### Searching crystals that contain silicon for a crystal with the minimum direct gap I need

Out of 10 crystals that contain silicon, which one has a minimum direct gap of 1.137 eV within 0.200 eV? Candidates are calculated one at a time with revPBE in ABINIT to answer this. The crystal structures were relaxed beforehand with PBEsol.

The mean atomic mass is already known for every candidate and is listed below.

| candidate | mean atomic mass (u) |
|---|---|
| SiO2 (P3_121) | 20.03 |
| Al2SiO5 (C2/c) | 20.26 |
| SiO2 (rutile) | 20.03 |
| SiC (zinc blende) | 20.05 |
| Si2Ge (P3m1) | 42.93 |
| SiC (R3m) | 20.05 |
| TiSiO4 (Cmmm) | 23.32 |
| Al2SiO5 (P-1) | 20.26 |
| HfSi4GeN8 (I-4) | 33.97 |
| Na2SiO3 (Cmc2_1) | 20.34 |

Earlier results for crystals that contain silicon show that those with a higher mean atomic mass mostly have a smaller minimum direct gap, which helps guide the choice of the next candidate.

Starting with SiO2 (rutile), the calculation gives 5.439 eV. Being too high, this calls for a candidate with a mean atomic mass that is higher. HfSi4GeN8, at 33.97 u, gives 2.633 eV. A linear estimate from the last two results points to a mean atomic mass of roughly 41.40 u. The nearest remaining crystal is Si2Ge (42.93 u), and its result is 1.242 eV. This crystal fits the requirement, so no further candidates need to be checked.